Calculations with r2SCAN in GPAW 26.7.0 are used to find the pressure at which the Fermi velocity of AlNi (CsCl type) comes to 7.778 ×10⁵ m/s, within 0.020 ×10⁵ m/s. Calculations can be run only at the settings 0, 4, 8 and 12 GPa, so the answer has to be taken from among these values.

The first run, at 0 GPa, gives 7.559 ×10⁵ m/s. A result below the target from the first run, made at an extreme setting, leaves only one side of the range to explore. The search therefore moves to 4 GPa, where the value is 7.650 ×10⁵ m/s. The last two results, joined by a straight line, reach the target at about 9.6 GPa. A run at 8 GPa, the nearest setting, gives 7.734 ×10⁵ m/s. The value moved toward the target without reaching it. Going further, to 12 GPa, gives 7.812 ×10⁵ m/s. No setting reaches the target of 7.778 ×10⁵ m/s. The neighbouring settings 8 GPa and 12 GPa give results on either side of it, but neither lies within the tolerance. The closer of the two is 12 GPa, with 7.812 ×10⁵ m/s. A straight line between the two results crosses the target at about 10.3 GPa.